To find the biaxial strain in the (0001) plane that brings the maximum zone-centre phonon frequency without LO shift of WS2 (P6_3/mmc) to 448.40 cm⁻¹ (within 1.00 cm⁻¹), I ran a series of r2SCAN+D3(BJ)-ATM calculations with the unnamed code. For this one, runs can be done at -2.4, -1.2, 0, +1.2 and +2.4 % and nowhere in between.

At 0 % the result is 442.62 cm⁻¹. Too low, but a single run doesn't show the trend. A second run at +2.4 % gives 429.75 cm⁻¹.

From the last two results, a straight line hits the target at roughly -1.1 %. The nearest setting, -1.2 %, gives 448.39 cm⁻¹. That is within the tolerance, so the search stops here.